**Finding the biaxial strain in the (0001) plane that gives ZnSiN2 (R-3m) a chosen minimum direct gap**

At which biaxial strain in the (0001) plane does the minimum direct gap of ZnSiN2 (R-3m) reach 4.25 eV, within 0.02 eV? Calculations with HSE06@PBE in GPAW 26.7.0 answer this. The crystal structures had been relaxed with PBE before these calculations. The possible settings are -3, -2, -1 and 0 %. Values between them were not calculated.

At 0 %, the first result is 4.09 eV.

A result that is too low at an extreme setting leaves settings on one side only. The search therefore continued with -1 %. This run gave 4.24 eV.

At -1 %, the result of 4.24 eV meets the target of 4.25 eV. The search ends after two runs.